## Setting the minimum direct gap of ZnS (wurtzite) by varying the pressure

The task is to find the pressure at which ZnS (wurtzite) has a minimum direct gap of 2.601 eV, to within 0.020 eV. Each run uses PBEsol in FLEUR MaX-R8.1. Runs can only be done at 0, 2.5, 5 and 10 GPa. Nothing in between is available.

Starting at 0 GPa, the calculation returns 2.164 eV. Run 1 was at an end of the available range. The value was too low. The search continues on the one remaining side. Setting 5 GPa gives 2.412 eV. Joining the last two results by a straight line gives about 8.8 GPa for the target. At 10 GPa, the nearest setting, the result is 2.613 eV. This lies within the tolerance, and the search ends.